This entry documents a search for the biaxial strain in the (100) plane at which Sn5Pb5Te4S6 (Cm) attains an in-plane stress of 2.3 GPa (tolerance 0.3 GPa), using PET-OMAD-S in UPET. Calculations are available only at the following settings: -2.4, -1.2, +1.2 and +2.4 %.

Starting at +1.2 %, the value obtained is 1.1 GPa. As more stretching needs more tensile stress, and the value obtained so far was too low, the search continued with +2.4 %. The result was 2.1 GPa. This is within the tolerance, and the search ends here.